Calculations at the PBEsol level in VASP are used here to find at which share of Ti replaced by Hf the mean nearest-neighbour distance of Ti3VO8 (C222) equals 1.981 Å, within 0.003 Å. At present, the calculations can be carried out at 0, 33.3, 66.7 and 100 % only.

A first run at 33.3 % comes out at 1.920 Å. Next comes 0 %, because the value is too low and one run alone does not tell which way to go. This gives 1.914 Å. That step went the wrong way, so the next run is at 100 %, on the other side. It gives 1.982 Å. Here the result falls within the tolerance around the target 1.981 Å, and the search ends. For exactly 1.981 Å, the interpolated setting is about 98.9 %.

Below, the runs described in this report are given in the order in which they were performed.

```
share replaced (%),mean nearest-neighbour distance (Å)
33.3,1.920
0,1.914
100,1.982
```